For TlBr (rock salt), at which strain along [001] under uniaxial stress does the density come to 6.582 g/cm³ within 0.009 g/cm³? This is settled by PBEsol calculations in Quantum ESPRESSO. Only -1.2, 0, +1.2 and +2.4 % are on offer as run settings.

First run at -1.2 %: 6.761 g/cm³.

Current result too high. Physically, stretching a crystal usually lowers its density. That points towards +1.2 %, which returns 6.641 g/cm³.

The last two runs, joined by a straight line, point to roughly +2.4 %. Running at +2.4 %, the nearest available, gives 6.582 g/cm³.

That is within the tolerance of the target, so the search stops here after three runs.

Full list of runs, earliest at the top:

| strain (%) | density (g/cm³) |
|---|---|
| -1.2 | 6.761 |
| 1.2 | 6.641 |
| 2.4 | 6.582 |